The aim is to find, among 12 sheets that contain germanium, a crystal whose electron affinity equals 1.9 eV to within 0.1 eV. Candidates are evaluated successively by rev-vdW-DF2 calculations with Quantum ESPRESSO. For each candidate, the band gap has been determined in earlier calculations. These values are collected below.

| candidate | form | band gap (eV) |
|---|---|---|
| Ge2Sb2S5 | single layer | 0.69 |
| GeSnBi4Te8 | single layer | 0.70 |
| GeSn2Se6 | single layer | 0.45 |
| GeS | 4 layers | 1.28 |
| Ge2Sb2Se5 | single layer | 0.62 |
| GeSnSb4Te8 | single layer | 0.56 |
| GeBi2Te4 | parallel, Te over a deeper Te | 0.64 |
| GePbPBr | single layer | 0.77 |
| GeSiO3 | single layer | 4.25 |
| GeC | single layer | 2.03 |
| GeSnTeSe | 4 layers | 0.62 |
| GeSnPCl | single layer | 1.12 |

Earlier results for sheets that contain germanium show that those with a larger band gap mostly have a smaller electron affinity. This tendency guides the choice of candidates.

The search starts with GeSnPCl, which gives 4.6 eV. With the result too high, GeSiO3 is selected for its larger band gap (4.25 eV). Its calculated value is 1.8 eV. With this result, the desired crystal has been found after two runs in total.